The question was what pressure brings the Fermi velocity of Si2SnC (Pmm2) to 8.65 ×10⁵ m/s, give or take 0.01 ×10⁵ m/s. I searched for the answer with PBEsol in VASP. I can't choose the setting freely. The runs can be done at 0, 2.5, 5 and 10 GPa and at no other values.

I started at 5 GPa and got 8.55 ×10⁵ m/s. The value was below the target. Since a single run doesn't show the direction, I made a second one at 10 GPa, which gave 8.65 ×10⁵ m/s. Close enough to the target, so I stopped here.